Our aim is a minimum direct gap of 1.824 eV for BaSrTi2O6 (Fm-3m), within 0.004 eV, by choosing the pressure. We find the right setting through PBE calculations done with Quantum ESPRESSO. For this question, results are available only for 0, 2.5, 5 and 7.5 GPa.

The first run, at 7.5 GPa, gives 1.878 eV. Too high at the first, end-of-range setting. That leaves settings on one side only. The next, 2.5 GPa, gives 1.824 eV. That lies close enough to the target of 1.824 eV, and the search is complete after two runs.